## Search among crystals that contain germanium for a specified formation energy

The question addressed here is which of 10 crystals that contain germanium reaches a formation energy of -2.15 eV/atom, with a tolerance of 0.07 eV/atom. It is answered by calculating the formation energy with SevenNet-l3i5 in SevenNet, candidate by candidate. Earlier calculations provide the volume per atom for every candidate, as given in the following table.

```
candidate             volume per atom (Å³)
V4Co2Ni2Si3Ge (Fmm2)                13.688
Si6Ge5Sn (P31m)                     22.845
Co2Ni2Si3Ge (Pm)                    12.319
CoGe (P6_3/mmc)                     16.461
MgZnAgGe (F-43m)                    18.361
Zn3Si2GeP6 (P31m)                   20.027
Si2Ge (P3m1)                        21.423
ZrSiGe2O8 (Cmmm)                    10.169
NiPtGe (I-4m2)                      15.500
GeSn3O8 (Pmm2)                      11.922
```

In earlier results for crystals that contain germanium, those with a larger volume per atom have, for the most part, a higher formation energy. The selection of candidates takes this into account.

The search begins with Zn3Si2GeP6, for which the calculated formation energy is -0.19 eV/atom. Too high, so ZrSiGe2O8 is tried next, with a smaller volume per atom of 10.169 Å³. Its result is -2.17 eV/atom. With this result inside the tolerance, the crystal sought has been found after two runs.